Which of the crystals that contain aluminium reaches the wanted band gap

Among 13 crystals that contain aluminium, the aim is to find a crystal with a band gap of 1.295 eV, within 0.200 eV. Each candidate is calculated in turn, using PBE+D3(BJ) in CP2K.

The following table gives the mean nearest-neighbour distance of the candidates, taken from calculations made earlier.

```
candidate,structure,mean nearest-neighbour distance (Å)
ZnAl2P2I2,Fmm2,2.420
Al3BN4,Cm,1.731
AlGaIn2Se6,R3,2.583
Al5AsP4,Imm2,2.370
AlPO4,P3_221,1.578
AlGaIn2N4,I-4,1.977
ZnAlInO4,R3m,1.956
Al2AsP,Pmn2_1,2.384
Al2Ga2SbP3,P3m1,2.399
MgAl2,Cmcm,2.882
AlGaIn2As4,R3m,2.522
La3AlC,Pm-3m,2.801
AlInP2,P-4m2,2.420
```

For crystals that contain aluminium, a larger mean nearest-neighbour distance has mostly been found together with a smaller band gap in earlier results. The search uses this to decide which candidate to calculate next.

The first calculation, for AlGaIn2As4, yields 0.000 eV.

This is too low, so the next candidate should have a smaller mean nearest-neighbour distance. The choice is Al5AsP4, whose mean nearest-neighbour distance is 2.370 Å, and it gives 1.473 eV.

The result matches the target of 1.295 eV within the tolerance, so the search stops with this crystal.